The density of states near the Fermi level of AlRe3 (Fm-3m) is to be brought to 0.814 states/eV per atom (tolerance 0.040 states/eV per atom) by varying the share of Re replaced by V. Each run uses PBE in CP2K. Only the following settings are open for runs: 0, 33.3, 66.7 and 100 %.

Initial setting 100 %. Result: 1.188 states/eV per atom.

The starting setting was the end of the available range, and its value was too high. The search can move in one direction only. Next: 33.3 %, giving 0.907 states/eV per atom.

From a linear estimate through the last two points, the target lies at about 11 %. The nearest setting available is 0 %, which gives 0.692 states/eV per atom.

Between 0 % and 33.3 % there is no further setting, and the target 0.814 states/eV per atom lies between their results without either being within tolerance. Nearest result: 0.907 states/eV per atom, from 33.3 %. Estimated crossing by straight line: about 19 %.